Which of these 8 crystals that contain germanium has a minimum direct gap of 0.501 eV? We accept anything within 0.080 eV and check candidates one by one with rSCAN calculations in VASP 6.6.1. The geometry of each crystal comes from an earlier relaxation with rVV10.

To guide the choice we have the mean atomic mass for all candidates, as listed here.

```
candidate   structure  mean atomic mass (u)
GeBi3SbS7        P3m1                 87.15
GeSnSe2        Pmc2_1                 87.32
GeBi3SbSe7       P3m1                114.51
HgGe2Br6        P-3m1                 91.70
ZnGeO2         P2_1/m                 42.50
GeBi3SbTe7       P3m1                142.88
MgGe2Br6        P-3m1                 72.11
CdGe2Br6        P-3m1                 81.90
```

We can use a trend from earlier results: among crystals that contain germanium, when the mean atomic mass goes up, the minimum direct gap mostly goes down. So when the minimum direct gap should be smaller, we pick a candidate whose mean atomic mass is higher.

Starting with GeBi3SbS7, the minimum direct gap is 0.739 eV. Too high. HgGe2Br6, whose mean atomic mass is 91.70 u, is higher in mean atomic mass and gives 2.066 eV. That went the wrong way: HgGe2Br6 took us away from the target. The mean atomic mass is only a rough guide. Because the result is too high, we choose GeBi3SbTe7, whose mean atomic mass of 142.88 u is higher. Its result is 0.507 eV. This result is close enough to 0.501 eV, which makes it the crystal we were after.